Matching a required mean nearest-neighbour distance within a set of crystals of space group Cm

Target: a mean nearest-neighbour distance of 1.916 Å, within 0.030 Å, among 11 crystals of space group Cm. Each candidate is calculated with LDA in VASP 6.6.1, one after the other. Already known for every candidate is the mean atomic mass, listed here:

| candidate | mean atomic mass (u) |
|---|---|
| AlGa6InAs6P2 | 67 |
| SiGePb2O6 | 61 |
| TaW3Si5 | 97 |
| Cs2Pb2Br3Cl3 | 103 |
| AlGaIn2O6 | 42 |
| GaInTe3 | 113 |
| Ta4NbMoC6 | 82 |
| Al3B3As2N4 | 27 |
| Ti2RuWO8 | 42 |
| AlIn3P4 | 62 |
| Al2InN3 | 35 |

In crystals of space group Cm, the mean nearest-neighbour distance is mostly larger when the mean atomic mass is higher, as earlier results show. The search uses this trend to pick candidates. The search starts with AlGa6InAs6P2, which gives 2.402 Å. The result lies above the target. Next is Al2InN3, whose mean atomic mass of 35 u is lower, and the calculation gives 1.919 Å. This crystal meets the target of 1.916 Å, found after two runs.